Which of the crystals of space group Cm that contain fluorine has the band gap we are after?

This example shows how to search 11 crystals of space group Cm that contain fluorine for a band gap of 1.76 eV, to within 0.20 eV, by calculating the band gap of one candidate at a time with PBE in GPAW.

Before we begin, it helps to look at the formation energy of each candidate, known from earlier calculations.

```
candidate,formation energy (eV/atom)
Al4As3F3,-1.5237
KScCd2F8,-2.7608
InTlBi2F8,-2.1610
Mg2Zn2HF7,-2.5558
MnAlGaFeF10,-2.6024
KScHg2F8,-2.4517
Ba2Sn2N3F3,-1.1866
KMg2ScF8,-3.4380
Mg2Zn2H5F3,-1.0745
Mn2PF,-0.8329
KScZn2F8,-2.8390
```

Among crystals of space group Cm that contain fluorine, a higher formation energy has mostly gone with a smaller band gap in earlier results, and this helps us decide what to try next.

First, InTlBi2F8: the calculation gives 3.29 eV. Since the value is too high, we look for a higher formation energy. Al4As3F3 has −1.5237 eV/atom, and its result is 1.88 eV. This lies within the tolerance, so we have found our crystal after two runs.